In this exercise we search among 11 crystals of space group I4/mmm for one whose maximum zone-centre phonon frequency without LO shift is 681.06 cm⁻¹ within 20.00 cm⁻¹. Each candidate is calculated in turn with PBEsol in the unnamed plane-wave code.

We start from what earlier calculations have already established, namely the mean nearest-neighbour distance of each candidate, given in the table that follows.

```
candidate,mean nearest-neighbour distance (Å)
ZrCr2N3,2.0265
ZrW2N3,2.1310
MnCo5Ni2,2.4531
Nb2Ru,2.7416
Sc2Pb3O5F2,2.2113
VSi3,2.5446
Sr3Al2O6,2.0288
Li2La2Si3O10,1.8358
Ba2ZrO4,2.2376
HfRu2Si2,2.4760
AlGa2C2,2.0482
```

Earlier results for crystals of space group I4/mmm show that mean nearest-neighbour distance and maximum zone-centre phonon frequency without LO shift mostly move in opposite directions, so that a larger mean nearest-neighbour distance tends to go with a smaller value of maximum zone-centre phonon frequency without LO shift. We use this to guide the choice among the candidates.

First we calculate HfRu2Si2 and obtain a maximum zone-centre phonon frequency without LO shift of 520.45 cm⁻¹. Since the result is too low, we choose Ba2ZrO4, whose mean nearest-neighbour distance of 2.2376 Å is smaller. The calculation gives 531.10 cm⁻¹. We are below the target and therefore move to a smaller mean nearest-neighbour distance. For AlGa2C2, at 2.0482 Å, we find 686.79 cm⁻¹. With this result the search ends, since the crystal matches the target of 681.06 cm⁻¹.